At which strain along [001] under uniaxial stress does the mean nearest-neighbour distance of NbVO5 (Cc) come to 1.807 Å, within 0.001 Å? Calculations with PET-OMat-S in UPET 0.3.1 are used to answer this. Only the settings 0, +1.5, +3 and +4.5 % were available for the runs.

With the setting at +4.5 %, the first result is 1.797 Å. A value below the target came from the very first run, which used an extreme setting. Only the settings on the opposite side are left, and +1.5 % is tried next, giving 1.803 Å. The last two runs, joined by a straight line, point to about -0.5 %. The run is made at 0 %, the nearest available setting, with a result of 1.806 Å. That result lies close enough to 1.807 Å, so no further run is needed.